Exercise: the minimum direct gap of Si3GeO8 (P2/m) as a function of the biaxial strain in the (001) plane

The task in this exercise is to find the biaxial strain in the (001) plane that brings the minimum direct gap of Si3GeO8 (P2/m) to 3.40 eV, to within 0.03 eV, using PBE as implemented in GPAW 26.7.0. Calculations are available only at the following settings: -1, 0, +1 and +2 %.

To start, we try -1 %, which gives 3.59 eV. Here the first result is too high, and it came from an extreme setting. That leaves settings on one side only. Taking 0 % next, we obtain 3.40 eV. This is within the tolerance, so the search ends.